## Finding the share of In replaced by Al that gives GaIn2Te3 (C2/m) a chosen volume per atom

We want to find the share of In replaced by Al at which GaIn2Te3 (C2/m) has a volume per atom of 24.18 Å³, give or take 0.20 Å³. To get there we run LDA calculations in CP2K. Keep in mind that runs are possible only at 0, 25, 50, 75 and 100 %, and at no other setting.

A first run at 25 % gives 26.54 Å³. The result is too high, and we need a second point to know which way to move. At 75 % we get 25.03 Å³. The direction was right, the step was too small. So we continue to 100 % and get 24.23 Å³. Close enough, so no further runs are needed.